### Searching among crystals of two elements for a given band gap

Our task is to find, among 9 crystals of two elements, a crystal whose band gap equals 9.16 eV within 0.20 eV. Calculations with mBJ in VASP are carried out for one candidate at a time. Before these calculations, the structures were relaxed with a different method, r2SCAN. We have at our disposal the mean atomic mass of each candidate, listed in the table below.

| candidate | mean atomic mass (u) |
|---|---|
| K2Se (antifluorite) | 52.4 |
| GaSb (zinc blende) | 95.7 |
| SiGe3 (Cm) | 61.5 |
| In2O3 (C2/m) | 55.5 |
| ZnO (wurtzite) | 40.7 |
| Cd3As2 (P4_2/nmc) | 97.4 |
| CaCl2 (Pnnm) | 37.0 |
| SiO2 (I-42d) | 20.0 |
| Cs2Te3 (Cmc2_1) | 129.7 |

The choice is guided by a tendency seen in earlier results for crystals of two elements: a higher mean atomic mass mostly goes with a smaller band gap.

1. The first candidate is Cs2Te3. Its band gap comes out as 0.95 eV.
2. Since the value is too low, the next candidate should have a lower mean atomic mass. We choose CaCl2 (37.0 u), which gives 6.69 eV.
3. Too low a value calls for a lower mean atomic mass. The next candidate is SiO2, at 20.0 u, and it yields 9.18 eV.

This crystal is therefore the one sought, and the search ends here.